I look for a maximum atomic spin moment of 0.839 μB, within 0.090 μB, among 12 films that contain palladium. The calculations are done with PBEsol in GPAW, one crystal at a time. The table below lists the density of states near the Fermi level of every candidate, taken from earlier calculations.

```
candidate       crystal structure                     film  DOS within 0.2 eV of the Fermi level (states/eV per atom)
Co6Pd(100)                   C2/m                    3.9 Å                                                       1.32
Co3Pd2Ir(100)                   –   8 Å, Ir at the surface                                                       1.24
Co2Pd(110)                 I4/mmm                    7.4 Å                                                       1.06
Ni3CuPd2(100)                   –  13 Å, Cu at the surface                                                       1.43
SrFePdGe2(100)              I-4m2                    4.2 Å                                                       0.81
MnPdTe2(11-20)              P-3m1                    8.3 Å                                                       0.49
FePd(10-10)             NiAs type                    9.2 Å                                                       0.81
Fe2PdPt(110)                 Pmmm                    6.5 Å                                                       0.87
Co3Pd2(001)                  C2/m                    8.2 Å                                                       1.16
Co5Pd(110)                 P4/mmm                    3.6 Å                                                       1.12
Fe2CoPd(001)                 Cmcm                    8.1 Å                                                       0.87
Ni3Pd(010)                 P2_1/m                    3.6 Å                                                       1.63
```

Among films that contain palladium, a higher density of states near the Fermi level has mostly gone with a smaller maximum atomic spin moment in earlier results, so I let that steer the search.

To begin, I calculate Co5Pd(110) and obtain a maximum atomic spin moment of 1.901 μB. Since the value lies above the target, I choose a crystal with a higher density of states near the Fermi level. This is Ni3CuPd2(100) (1.43 states/eV per atom), which gives 0.820 μB. This is close enough to the target of 0.839 μB, so I stop here with this crystal after two runs.